The search looks among 10 crystals of space group Cmmm for one with a density of 6.136 g/cm³ ± 0.300 g/cm³. Candidates are calculated one by one with r2SCAN in VASP. The mean atomic mass of each candidate is known in advance:

| candidate | mean atomic mass (u) |
|---|---|
| NbBiO4 | 61.0 |
| Sr4WMoO8 | 54.2 |
| AgRe | 147.0 |
| YbPd4Pt | 132.3 |
| ZrHfNi8As4 | 74.2 |
| HfNi4AsP | 74.2 |
| Sn8Pb2Te8SeS | 124.8 |
| Ta2CuAgS6 | 72.6 |
| Sc7InN8 | 33.8 |
| InPO4 | 35.0 |

Within crystals of space group Cmmm, earlier results link a higher mean atomic mass to a higher density in most cases. Candidates are chosen with this in mind.

First, HfNi4AsP is calculated. Its density is 9.880 g/cm³. That is too high, so a crystal with a lower mean atomic mass comes next: Sc7InN8, with a mean atomic mass of 33.8 u. It gives 4.835 g/cm³. A straight line through the last two results puts the target at a mean atomic mass of about 44.2 u. Of the remaining crystals, InPO4 comes nearest (35.0 u) and gives 5.824 g/cm³. Too low. Next is Sr4WMoO8, whose mean atomic mass is higher at 54.2 u. Result: 6.267 g/cm³. This crystal meets the target of 6.136 g/cm³, and the search stops here.